**Tuning the maximum zone-centre phonon frequency without LO shift of Si (diamond) by strain along [111] under uniaxial stress**

The target is a maximum zone-centre phonon frequency without LO shift of 526.02 cm⁻¹ for Si (diamond), with a tolerance of 0.90 cm⁻¹. The setting varied is strain along [111] under uniaxial stress, and each point is calculated with PBE in CP2K. Runs are restricted to -3, -2, -1 and 0 %, with no intermediate settings possible.

Starting from -1 % gives 514.75 cm⁻¹.

The value is below the target. To see the direction of change, the next run is at -2 %, which gives 520.79 cm⁻¹.

A straight line through the two latest results crosses the target at roughly -2.9 %. With -3 % as the nearest available setting, the run gives 526.45 cm⁻¹.

This meets the target within the tolerance, which ends the search.

All runs described above are listed below in the order they were made.

| strain (%) | max. phonon at Γ, no LO shift (cm⁻¹) |
|---|---|
| -1 | 514.75 |
| -2 | 520.79 |
| -3 | 526.45 |